Tuning the density of TaNbP2 (Pmm2) by biaxial strain in the (010) plane

At which biaxial strain in the (010) plane does the density of TaNbP2 (Pmm2) reach 9.069 g/cm³, within 0.010 g/cm³? PBEsol calculations in VASP answer this. You can run the calculation at -1.5, -1, -0.5 and 0 %, but at no other setting.

The first run, at 0 %, gives 8.994 g/cm³.

The value so far is too low. Since stretching a crystal usually lowers its density, the next setting is -1 %, which gives 9.097 g/cm³.

A linear estimate based on the last two runs gives about -0.73 %. The closest setting available is -0.5 %, with 9.045 g/cm³.

Neither -1 % nor -0.5 %, two neighbouring settings, gives a result within the tolerance, although 9.069 g/cm³ lies between their results. -0.5 % comes closest with 9.045 g/cm³. The interpolated setting is about -0.73 %.